**Screening crystals that contain manganese for a target formation energy**

The aim here is to find which of 11 crystals that contain manganese has a formation energy of −1.992 eV/atom within 0.100 eV/atom, calculating the formation energy with PBE in the unnamed plane-wave code for one candidate at a time.

The table below lists the mean nearest-neighbour distance of each candidate, as known from earlier calculations.

```
candidate              mean nearest-neighbour distance (Å)
Mn2FeO3 (P-3m1)                                     2.1936
Mn2HgGe (Pmmm)                                      2.6805
MnSi2 (I4/mmm)                                      2.4271
Mn3Co3Pt2 (P4mm)                                    2.5755
Mn2Fe2CoNiPt2 (C2/m)                                2.6170
Mn3Ru3AsP2 (P-62m)                                  2.4360
Mn6GaAuC2 (P4/mmm)                                  2.1026
SrMnF4 (I4/mcm)                                     2.1388
Mn2Rh2SbAs3 (Pm)                                    2.4309
Ca4Mn2Al2O11 (P4/mmm)                               1.9878
VMnB2Se6 (R-3)                                      2.0853
```

Since earlier results for crystals that contain manganese mostly pair a larger mean nearest-neighbour distance with a higher formation energy, candidates were chosen with this in mind. For SrMnF4, the first candidate, the calculated formation energy is −3.100 eV/atom. The value is too low, which points to a crystal with a larger mean nearest-neighbour distance, and MnSi2, whose mean nearest-neighbour distance is 2.4271 Å, yields −0.326 eV/atom. Drawing a straight line through the last two points gives a mean nearest-neighbour distance of roughly 2.2540 Å for the target, and the nearest remaining candidate, Mn2FeO3 (2.1936 Å), yields −1.116 eV/atom. After three runs, the search closes without finding the crystal. The rule that guided it, applied to the values obtained, calls for a mean nearest-neighbour distance from 2.1388 Å to 2.1936 Å, but no remaining candidate has a mean nearest-neighbour distance in that range. The closest value came from Mn2FeO3, which gave −1.116 eV/atom.